# Which share of Si replaced by Ge gives Si2N2O (Cmc2_1) the wanted lattice parameter b

The question is at which share of Si replaced by Ge the lattice parameter b of Si2N2O (Cmc2_1) reaches 5.639 Å, within 0.010 Å. I answered it with LDA calculations in CP2K. Settings other than 0, 25, 50, 75 and 100 % cannot be run.

The first run, at 50 %, gives 5.572 Å. This is below the target, and the direction is not yet known. A second run at 0 % gives 5.448 Å. A straight line through the last two runs reaches the target at about 77 %. The nearest available setting is 75 %, which gives 5.633 Å. This meets the target of 5.639 Å within the tolerance, and the search stops after three runs.